The question is which of 12 crystals of space group P2 has a band gap within 0.1 eV of 2.1 eV. Calculations with PBE+D3(BJ) in VASP 6.6.1 are made for one candidate after another. Earlier calculations provide the mean nearest-neighbour distance of the candidates. The following table summarises them.

| candidate | mean nearest-neighbour distance (Å) |
|---|---|
| ZrHfCl8 | 2.39 |
| Ta2GaBiSe8 | 2.54 |
| ZrSnCl8 | 2.40 |
| LaTaCl8 | 2.43 |
| Ta2InBiSe8 | 2.62 |
| ScTaCl8 | 2.34 |
| ZrHfBr4Cl4 | 2.47 |
| HfTiBr6Cl2 | 2.45 |
| Ta2AlBiSe8 | 2.57 |
| ZrHfI4Cl4 | 2.56 |
| TaBiCl8 | 2.40 |
| TiBr2Cl2 | 2.34 |

Earlier results for crystals of space group P2 show that those with a larger mean nearest-neighbour distance mostly have a smaller band gap. This guides the choice of candidates.

The search starts with Ta2AlBiSe8, which gives 0.0 eV. Being below the target, this calls for a candidate with a smaller mean nearest-neighbour distance. ZrSnCl8, at 2.40 Å, gives 2.4 eV. A straight line through the last two results puts the target at a mean nearest-neighbour distance of about 2.42 Å. Of the crystals left, LaTaCl8 comes nearest (2.43 Å) and gives 2.1 eV. The result meets the target of 2.1 eV within the tolerance. This crystal is the one sought, and the search ends after three runs.